## Which value of the pressure brings Al3Ni2Cu3 (P4mm) to the wanted volume per atom

The question was what pressure brings the volume per atom of Al3Ni2Cu3 (P4mm) to 11.9 Å³, give or take 0.1 Å³. I searched for the answer with PBEsol in VASP 6.6.1. Runs are possible only at 0, 5, 10 and 15 GPa.

I began with 0 GPa, which gave 12.2 Å³.

The last result was too high, and since pressure lowers the volume per atom, 10 GPa was the sensible next setting. That run gave 11.5 Å³.

The last two runs, joined by a straight line, point to about 4.3 GPa. I went with 5 GPa, the closest I could do, which gave 11.9 Å³.

That does it: 5 GPa, with a value of 11.9 Å³, found in three runs.